The aim of this search is to find the biaxial strain in the (10-10) plane at which the maximum atomic spin moment of MnS (NiAs type) reaches 2.856 μB, within 0.010 μB. Each run is a WC calculation in GPAW. The calculations start from structures that were relaxed earlier with PBEsol. Calculations are possible at -1, -0.5, 0, +0.5 and +1 %. Settings in between these values are not covered.

The search starts at −0.5 %, where the result is 2.929 μB. The value is too high. Since one run alone does not tell which direction lowers it, a second run follows at 0 %, giving 2.999 μB.

A straight line through the last two runs reaches the target at about −1.02 %. The nearest available setting is −1 %, which gives 2.850 μB. The search is complete after three runs, because this value is within the tolerance.